Identification of a crystal with a specified density among crystals that contain oxygen

From a set of 11 crystals that contain oxygen, a crystal with a density of 7.1 g/cm³, within 0.1 g/cm³, is to be found by successive MACE-MPA-0 calculations with MACE 0.3.16.

For every candidate, the mean atomic mass is already available and is listed below.

| candidate | structure | mean atomic mass (u) |
|---|---|---|
| LiMnPO4 | Pnma | 22.4 |
| Ga2CO | P-6m2 | 41.9 |
| Cr2SnPbO8 | Immm | 46.5 |
| Ba2CuTeO2 | P4/mmm | 83.0 |
| Hf2GeO6 | C222 | 58.4 |
| ZrTiO4 | I4_1/a | 33.8 |
| Gd2Bi4IClO8 | I4/mmm | 90.0 |
| Sr2PtWO6 | I4/m | 65.0 |
| Sr3ZrTi2O9 | Cmmm | 39.6 |
| LuVO4 | I4_1/a | 48.3 |
| HfSn2O6 | I4/mmm | 56.9 |

Candidates are selected on the basis that, for crystals that contain oxygen, earlier results mostly link a higher mean atomic mass with a higher density.

The search begins with Cr2SnPbO8, for which a density of 6.5 g/cm³ is calculated. The result lies below the target, and the next candidate is therefore HfSn2O6, whose mean atomic mass is higher at 56.9 u. A value of 8.6 g/cm³ is obtained. Linear estimation based on the last two results indicates a mean atomic mass of roughly 49.5 u. The candidate nearest to this, LuVO4 at 48.3 u, results in 6.9 g/cm³. The wanted crystal could not be located among the candidates examined. It is inferred from the results and the governing rule that its mean atomic mass lies between 48.3 u and 56.9 u, a range in which no untried candidate is found. Across the three runs performed, the closest value, 6.9 g/cm³, was computed for LuVO4.